**Matching a wanted formation energy within crystals that contain molybdenum**

This search goes through 15 crystals that contain molybdenum looking for a formation energy of -0.890 eV/atom, within 0.070 eV/atom. We run LDA in CP2K 2026.2 on one candidate at a time.

The mean atomic mass is already known for every candidate and is listed below.

| candidate | mean atomic mass (u) |
|---|---|
| MoSbBr (P-6m2) | 99 |
| MoTeSe (R3m) | 101 |
| MoN (NiAs type) | 55 |
| VMoH (Cm) | 49 |
| VMoGe4 (Cmme) | 73 |
| ZrMoTe8 (P422) | 121 |
| TiMoTe2Se2 (Pm) | 93 |
| Ti3MoSi4 (Pmmm) | 44 |
| MoP (NiAs type) | 63 |
| TiMoTe3S (P3m1) | 93 |
| MoP (WC type) | 63 |
| GaMoAs (I4mm) | 80 |
| ZnMoO4 (I4_1/a) | 38 |
| MoS2 (R3m) | 53 |
| InMoO4 (Cmmm) | 46 |

In earlier results for crystals that contain molybdenum, those with a higher mean atomic mass have tended to show a higher formation energy, and we use that to choose the next candidate. The search opens with MoP (NiAs type). Its formation energy is -0.687 eV/atom. The value is too high, so we went for MoS2, which has a lower mean atomic mass of 53 u. It gives -1.109 eV/atom. The straight line through the last two results reaches the target at a mean atomic mass of about 58 u, so MoN, with 55 u, is next. It comes out at -0.843 eV/atom. With that, we have found the crystal we wanted, and no further candidates need checking.